# Minimum direct gap of Si2GeSnO8 (Cmm2) as a function of strain along [100] under uniaxial stress

At which strain along [100] under uniaxial stress does Si2GeSnO8 (Cmm2) reach a minimum direct gap of 2.285 eV, to within 0.009 eV? This is settled by PBE calculations run in VASP. Only -3, -2, -1 and 0 % are available as settings for the runs.

Run 1, at 0 %, comes out at 2.098 eV. Since the opening run already used the extreme setting and fell short, the search can only move one way from here. Running -1 % next: 2.158 eV. The target should fall at about -3.1 %, going by a straight line through the last two runs. -3 % is the nearest available choice and gives 2.280 eV. This meets the tolerance. Search finished.

Runs so far, in chronological order:

| strain (%) | minimum direct gap (eV) |
|---|---|
| 0 | 2.098 |
| -1 | 2.158 |
| -3 | 2.280 |